# Search among films that contain aluminium for a given electron affinity

The question is which of 9 films that contain aluminium reaches an electron affinity of 4.32 eV, with a tolerance of 0.09 eV. Candidates are calculated individually with PBEsol in Quantum ESPRESSO 7.5. The table lists the band gap of each candidate, taken from earlier calculations.

| candidate | crystal structure | film | band gap (eV) |
|---|---|---|---|
| Al2In3As4N(010) | R3m | 4.0 Å | 1.6 |
| ScAl3O6(100) | – | 12 Å, Sc at the surface | 4.5 |
| NaLiAl2O4(010) | C2/m | 5.7 Å | 3.6 |
| AlGa2P2N(11-20) | P3m1 | 5.5 Å | 0.6 |
| Sc2AlGaN4(11-20) | P3m1 | 5.0 Å | 1.7 |
| AlIn2SbAs2(010) | Imm2 | 8.7 Å | 0.7 |
| AlGa4Sb2As3(11-20) | R3m | 4.1 Å | 1.4 |
| AlGa4P5(11-20) | R3m | 7.7 Å | 1.1 |
| Li4TaAlO6(010) | Amm2 | 10.3 Å | 3.3 |

The candidates are films that contain aluminium. For such films that contain aluminium, earlier results link a larger band gap with a smaller electron affinity in most cases. The choice relies on this link.

Al2In3As4N(010) is calculated first and gives 3.78 eV. The result is too low, so the next candidate has a smaller band gap: AlGa4P5(11-20), at 1.1 eV. It gives 4.31 eV. This crystal meets the target, which ends the search.